# Searching among crystals of three elements for a wanted minimum direct gap

Out of 15 crystals of three elements, we look for a crystal whose minimum direct gap comes to 1.94 eV, allowing 0.20 eV. Its minimum direct gap is computed candidate by candidate with RPBE in GPAW 26.7.0. The structures used here were not relaxed with the same method but had been relaxed beforehand with LDA.

The mean atomic mass is already known for every candidate, and the table below lists it.

```
candidate  structure  mean atomic mass (u)
Ga3AlN4           Cm                 36.52
K2PtS2          Immm                 67.48
Ga3AlN4        P-43m                 36.52
Si2GeO6           C2                 24.98
Si2CO6            C2                 18.24
SnSiO4            C2                 35.13
Ga3AlAs4          Cm                 66.98
CeFe4P12        Im-3                 43.25
MgZn2Se3        Imm2                 65.33
Pb2SeS          R-3m                131.36
MgGe2O4         Imma                 33.37
SnSiO4         P-6m2                 35.13
Si2N2O        Cmc2_1                 20.04
YTaO4          P-4m2                 55.64
SiGeO4         P-6m2                 27.45
```

Earlier results for crystals of three elements show that those with a higher mean atomic mass mostly have a smaller minimum direct gap. This trend guides the choice of which candidate to try next.

The search begins with SiGeO4, which yields 4.48 eV. Because the last value is too high, the next candidate should have a higher mean atomic mass. Ga3AlAs4, at 66.98 u, is chosen and yields 0.97 eV. A straight line through the last two results puts the target at a mean atomic mass of about 56.06 u. Of the candidates left, YTaO4 comes nearest, at 55.64 u, and it gives 2.95 eV. Drawing a straight line through the two latest results, we expect the target near a mean atomic mass of 61.42 u. The closest remaining candidate is MgZn2Se3 (65.33 u), which yields 2.03 eV. Because this result meets the target of 1.94 eV within the tolerance, this crystal is the one the search was after.